Our goal was a band gap of 2.808 eV, within 0.005 eV, for GdVO4 (I4_1/amd). The question was which biaxial strain in the (110) plane gave this, and we found out by calculation with PBE in VASP. We restricted ourselves to -2, -1, 0, +1 and +2 %, because no calculations could be carried out at any other setting.

The first run, at 0 %, gave 2.864 eV.

The result was too high. With only one point we could not know which way to go, so a second run at +1 % followed. It gave 2.837 eV.

We drew a straight line through the last two results. It crossed the target at about +2.1 %, so we ran the nearest available setting, +2 %, and got 2.808 eV.

That was close enough, and the search ended here.